We want to find the share of Al replaced by Ti at which AlN (rock salt) has an entropy at 298 K of 11.58 J/(K·mol of atoms), to within 0.30 J/(K·mol of atoms), using r2SCAN calculations in VASP 6.6.1. Calculations are available only at the following settings: 0, 25, 50, 75 and 100 %.

We begin at 100 % and obtain 14.99 J/(K·mol of atoms). Starting at the limit of the range, the first run gave too high a value. The remaining settings all lie on one side of it. Of these, 50 % comes next. Its run gives 13.21 J/(K·mol of atoms). Following a straight line through the previous two results leads to about 4 %, so the next run is at 0 %. It gives 9.83 J/(K·mol of atoms). A linear estimate from the last two points puts the target near 26 %, so we run at 25 %, the closest setting, and obtain 11.65 J/(K·mol of atoms). This is within the tolerance, so the search ends here after four runs.